The task is to find the pressure at which the minimum direct gap of AlBN2 (P-6m2) reaches 2.572 eV, within 0.020 eV. Each run is an r2SCAN calculation in GPAW. The crystal structures were relaxed beforehand with a different method, rVV10. The workflow accepts 0, 2, 4 and 6 GPa as settings and no others.

The initial run is made at 4 GPa and gives 2.661 eV. The value is above the target, and the direction is not yet known. A second run is made at 6 GPa, giving 2.562 eV. This value is close enough to the target, and the search stops here.